The maximum zone-centre phonon frequency without LO shift of SiGe (P3m1) is to be brought to 505.0 cm⁻¹ (tolerance 0.4 cm⁻¹) by varying the biaxial strain in the (0001) plane. Each run uses Tersoff in LAMMPS. Only the following settings are open for runs: -0.75, 0, +0.75 and +1.5 %.

At 0 % the first run gives 502.5 cm⁻¹. The value is below the target, and the direction is not yet known. Second run at +1.5 % gives 496.7 cm⁻¹. A linear estimate gives about −0.65 %. Run at −0.75 %, nearest possible: 505.0 cm⁻¹. That meets the target 505.0 cm⁻¹ within tolerance. Search stopped after three runs.

Below is a list of each run from first to last.

```
strain (%)	max. phonon at Γ, no LO shift (cm⁻¹)
0	502.5
1.5	496.7
-0.75	505.0
```